Finding the biaxial strain in the plane normal to [001] at which TiO2 (anatase) reaches a target shortest interatomic distance

This section seeks the biaxial strain in the plane normal to [001] that brings the shortest interatomic distance of TiO2 (anatase) to 1.902 Å, within 0.002 Å. The calculations are done with PBE in the unnamed plane-wave code. Only the settings -4.24, -3.66, 0 and +0.75 % were available for the runs.

The first run, at 0 %, gives 1.946 Å.

It is known that stretching a crystal usually moves its atoms apart. With the present value too high, the next run therefore uses -4.24 %, which yields 1.896 Å.

The last two runs, joined by a straight line, place the target at about -3.73 %. At -3.66 %, the nearest setting to that, the result is 1.902 Å.

Since this result is close enough to the target of 1.902 Å, the search ends.

All of the runs described so far are summarised below, in the sequence in which they were performed.

```
strain (%)  shortest distance (Å)
0                           1.946
-4.24                       1.896
-3.66                       1.902
```